### Searching crystals of three elements for a chosen band gap

The task is to find, among 13 crystals of three elements, one with a band gap of 7.5 eV, give or take 0.3 eV. Each candidate is calculated in turn with r2SCAN+D4 in the unnamed code.

For every candidate, the mean atomic mass is already known:

| candidate | structure | mean atomic mass (u) |
|---|---|---|
| Li2ZrO3 | C2/c | 25.5 |
| CsHgBr3 | cubic perovskite | 114.6 |
| Na2MoO4 | spinel | 29.4 |
| GeSb4Te7 | P-3m1 | 121.1 |
| CuInS2 | chalcopyrite | 60.6 |
| TlCdF3 | cubic perovskite | 74.8 |
| BiVO4 | I4_1/a | 54.0 |
| HgCr2O4 | spinel | 52.7 |
| NH4Br | P4/nmm | 16.3 |
| BaLiF3 | cubic perovskite | 40.3 |
| LiBH4 | P6_3mc | 3.6 |
| CdAl2O4 | spinel | 32.9 |
| K2CO3 | C2/c | 23.0 |

Among crystals of three elements, a higher mean atomic mass usually goes with a smaller band gap. The search uses this as a guide.

Starting with Li2ZrO3, we get 4.5 eV. The result falls short. We turn to a crystal with a lower mean atomic mass: LiBH4, at 3.6 u. Its result is 7.3 eV. This crystal is the one the search was looking for.